### Finding the biaxial strain in the (001) plane that gives ZrRu (CsCl type) a target basal-plane Drude plasma energy

This page tracks a search for the biaxial strain in the (001) plane that brings the basal-plane Drude plasma energy of ZrRu (CsCl type) to 5.44 eV within 0.04 eV, with each run done in the unnamed code at the PBEsol level. Only the settings -3, -1.5, +1.5 and +3 % are available for runs, so the search is limited to these.

The search begins at +1.5 %, where the value is 4.77 eV. Since the value is too low and one point alone gives no direction, we try −3 % next, which yields 5.44 eV. The result is within the tolerance, which completes the search after two runs.